Sought: which of 11 crystals of three elements has a mean nearest-neighbour distance of 2.48 Å, within 0.01 Å. The mean nearest-neighbour distance is calculated with PET-OMAD-S in UPET, one candidate at a time. Known in advance for all candidates is the mean atomic mass, given in the following table.

```
candidate	structure	mean atomic mass (u)
InPt2Sb	Pmn2_1	156.7
Ti2CdPb	I4/mmm	103.8
LiCu2Ge	Heusler	51.7
AlBiS3	R3c	66.4
VTlO3	Pbcm	60.7
LiInS2	I-42d	46.5
LuPtSb	half-Heusler	163.9
NbW3Si8	Cmmm	72.4
CsAg4Se3	P4/mmm	100.2
Ta2Nb3P5	R-3m	79.5
KNbS3	Amm2	45.6
```

The choice was guided by earlier results for crystals of three elements: where the mean atomic mass is higher, the mean nearest-neighbour distance is mostly larger as well.

1. First candidate: LuPtSb. Result: 2.80 Å.
2. The value lies above the target. A lower mean atomic mass is therefore sought, and Ti2CdPb, at 103.8 u, gives 2.90 Å.
3. The rule of thumb fails for Ti2CdPb: its result lies further from the target. The mean atomic mass therefore does not decide alone. More candidates follow. Since the last value exceeds the target, a candidate with a lower mean atomic mass is chosen. KNbS3 (45.6 u) gives 2.48 Å.

The crystal sought has been found.